Calculations with rev-vdW-DF2 in Quantum ESPRESSO were run to find the biaxial strain in the (001) plane that brings the density of ZrHfTa2Se8 (P2/m) to 7.186 g/cm³, within 0.020 g/cm³. At present, runs can be set up at 0, +1.5, +3 and +4.5 % only.

The search begins at 0 %, which gives 7.513 g/cm³. It is known that stretching a crystal usually lowers its density. As the current value is too high, the next setting is +3 %, and it gives 7.182 g/cm³. The target of 7.186 g/cm³ is met within the tolerance, and no further runs are needed. An interpolation between the runs places exactly 7.186 g/cm³ at about +2.96 %.